Using GPAW 26.7.0 with LDA, candidates from 10 films that contain indium are calculated one by one until the ionisation energy matches 5.13 eV within 0.04 eV. Structures were not relaxed with the method used here but earlier, with PBE.

Before starting, look at the band gap of the candidates, which earlier calculations provide:

| candidate | crystal structure | film | band gap (eV) |
|---|---|---|---|
| GaInN2(010) | Pmc2_1 | 11.8 Å | 0.485 |
| GaInSb2(11-20) | R3m | 6.8 Å | 0.181 |
| YSc2InN4(110) | – | 10 Å, In at the surface | 0.368 |
| InAuAsCl(100) | Pmn2_1 | 8.1 Å | 0.539 |
| AlGaInAs3(11-20) | P3m1 | 8.3 Å | 1.119 |
| ScInS3(010) | Cm | 5.7 Å | 1.111 |
| InAlSb2(11-20) | R3m | 9.1 Å | 0.864 |
| In6BiSb3As2(11-20) | – | 7 Å, As at the surface | 0.331 |
| InTe(101) | I4/mcm | 11.1 Å | 0.411 |
| Ga4In2SbAsP4(100) | – | 8 Å, Sb at the surface | 1.115 |

Earlier results for films that contain indium show that those with a larger band gap mostly have a higher ionisation energy, and this guides the choice. Starting with YSc2InN4(110), the result is 4.64 eV. That is too low, so the next candidate should have a larger band gap: InAlSb2(11-20), with 0.864 eV. It gives 4.82 eV. The result is too low, so the search moves to a larger band gap. For ScInS3(010), with 1.111 eV, the value is 5.94 eV. The search ends here with no crystal found. The results and the guiding rule indicate that reaching the target of 5.13 eV would need a band gap between 0.864 eV and 1.111 eV. None of the remaining candidates has a band gap in that interval. Closest was InAlSb2(11-20), at 4.82 eV.